Which biaxial strain in the (0001) plane brings the minimum direct gap of Li2ZrN2 (P-3m1) to a set value

At which biaxial strain in the (0001) plane does Li2ZrN2 (P-3m1) have a minimum direct gap of 2.25 eV, within 0.01 eV? To find out, we run PBE calculations in PySCF at several settings. The calculations use crystal structures that had already been relaxed with another method, PBEsol. Calculations are available only at -1.6, -0.8, 0, +0.8 and +1.6 %, so the answer has to be chosen from among these settings.

A first calculation at 0 % yields 2.40 eV. The value is above the target, but one run alone does not show the direction, so we try -0.8 % next and obtain 2.32 eV. The linear estimate from the last two runs is about -1.50 %, so the next run is at the nearest available setting, -1.6 %. It gives 2.25 eV. The result agrees with 2.25 eV to within the tolerance, and no further runs are needed.